The aim is to find the pressure at which Ru3Mo3P2 (Pm) has a volume per atom of 13.707 Å³ to within 0.020 Å³, using PBEsol in VASP. Calculations can only be run at the following settings: 0, 2, 4 and 6 GPa.

A first calculation at 0 GPa yields 14.038 Å³.

Because pressure lowers the volume per atom, a result that is too high calls for a move towards 4 GPa. That run gives 13.815 Å³.

Linearly, the target should lie near 5.9 GPa. The closest setting available is 6 GPa, and it gives 13.706 Å³.

That falls within the tolerance, which ends the search after three runs.